# Finding the strain along [001] under uniaxial stress that gives NiCuHg2 (P4/mmm) a desired Fermi velocity

This section seeks the strain along [001] under uniaxial stress at which NiCuHg2 (P4/mmm) attains a Fermi velocity of 6.473 ×10⁵ m/s, to within 0.002 ×10⁵ m/s, using PBE as implemented in VASP 6.6.1. Calculations are available only at -1.6, -0.8, 0, +0.8 and +1.6 %, so the answer can be given only in terms of these settings.

The first setting tried is 0 %, which gives 6.446 ×10⁵ m/s. This is too low, and a single run does not show in which direction the setting should move, so a second run is made at +0.8 %, giving 6.417 ×10⁵ m/s. From a straight line through the last two results, the target should be reached at about -0.74 %, and the run at the nearest available setting, -0.8 %, yields 6.468 ×10⁵ m/s. The direction was right but the step was too small, so the search moves on to -1.6 %, where the result is 6.480 ×10⁵ m/s. At this point the search stops without success. The results for -1.6 % and -0.8 % enclose the target of 6.473 ×10⁵ m/s, yet these neighbouring settings both miss the tolerance. Of the two, -0.8 % comes closest with 6.468 ×10⁵ m/s, and a linear estimate between them puts the target at approximately -1.13 %.